# The shear strain between [100] and [001] at which Sc6InN7 (Immm) reaches a target mean nearest-neighbour distance

For Sc6InN7 (Immm), we search for the shear strain between [100] and [001] that gives a mean nearest-neighbour distance of 2.169 Å within 0.003 Å. The calculations use LDA in VASP. Calculations are possible at 0, +2.25, +4.5 and +6.75 % and at no intermediate or further settings.

The first run, at 0 %, gives 2.206 Å. A first result above the target at the outermost setting leaves only one direction open. The search therefore turns to +2.25 % and finds 2.188 Å. A straight line through the two latest results crosses the target near +4.6 %. We therefore calculate at +4.5 %, the nearest setting, and get 2.169 Å. The value falls within the tolerance, and the search concludes here.